The task is to find the thickness of a film with (10-10) faces giving GaAs (wurtzite) a minimum direct gap of 0.957 eV, to within 0.050 eV. Runs are done with PBEsol in GPAW 26.7.0. At present, runs can be done only at 3.5, 6.9, 10.4 and 13.9 Å.

At 13.9 Å, the first run gives 0.826 eV. Since the first run, at an extreme setting, came out too low, settings on only one side are left. Next: 10.4 Å, giving 0.986 eV. This is within tolerance of the target, so the search ends.